We look for the strain along [100] under uniaxial stress at which Ba2SrHf4PbO12 (I4/mmm) has a volume per atom of 14.364 Å³. A result within 0.008 Å³ of this counts as a match. All runs use PBE in Quantum ESPRESSO. Before we look for an answer, keep in mind that calculations can only be run at a fixed set of settings, namely -2.4, -1.6, -0.8 and 0 %.

The first run, at -1.6 %, gives 14.420 Å³. Let us use what we know from physics. The current value is too high, and stretching a crystal usually gives it more volume. That points us toward -2.4 %, and the calculation gives 14.367 Å³. That result lies within the tolerance, and we can stop here. The search took two runs.